For MgCdHF3 (Cmcm), the biaxial strain in the (001) plane was sought at which the calculated band gap equals 6.01 eV within 0.01 eV. All runs used HSE06+D3(BJ) in VASP. All crystal structures were relaxed beforehand with PBEsol. Runs are restricted to 0, +0.5, +1 and +1.5 %.

The first run, at 0 %, gives 6.03 eV. The first run was made at one end of the available range, and its result was too high. Only settings on one side of it therefore remain, and the next run uses +0.5 %, which gives 6.01 eV. This lies within the tolerance, so the search ends here.